Find the pressure at which Nb (bcc) has a density of states near the Fermi level of 1.455 states/eV per atom, within 0.007 states/eV per atom. The runs use PBEsol in VASP. Only the settings 0, 4, 8 and 12 GPa can be used for runs.

Start at 0 GPa: the result is 1.475 states/eV per atom. An end setting was used first and its value is too high. Only one side is left to search, and 4 GPa comes next, with 1.442 states/eV per atom. No setting meets the tolerance. The target 1.455 states/eV per atom lies between the results for the neighbours 0 GPa and 4 GPa, but neither is close enough. The nearer is 4 GPa, with 1.442 states/eV per atom, and a straight line between the two reaches 1.455 states/eV per atom at about 2.4 GPa.